We are given 10 crystals of space group Pm-3m. We look for one whose band gap equals 6.81 eV to within 0.20 eV. Each candidate is calculated separately with PBE+D3(BJ) in GPAW. The geometries used here come from an earlier relaxation with PBEsol.

The following table lists the mean atomic mass of each candidate, which is known beforehand.

```
candidate,mean atomic mass (u)
Sb,121.8
Ca3BiAs,80.8
Li8SeS3,19.2
Ca3BiP,72.0
Li8Se3S,27.0
Na3LiF4,19.0
Sn,118.7
Ca3BiN,68.6
Mg3CdO4,31.2
MgCd3O4,53.2
```

Among crystals of space group Pm-3m, a higher mean atomic mass mostly goes with a smaller band gap. This is known from earlier results. It helps us choose the next candidate.

1. The search begins with Ca3BiAs, which gives 0.00 eV.
2. The result falls short of the target. The next candidate should have a lower mean atomic mass. We take Na3LiF4, whose mean atomic mass is 19.0 u, and obtain 6.70 eV.

The result agrees with the target 6.81 eV within the tolerance. The search ends with this crystal after two runs.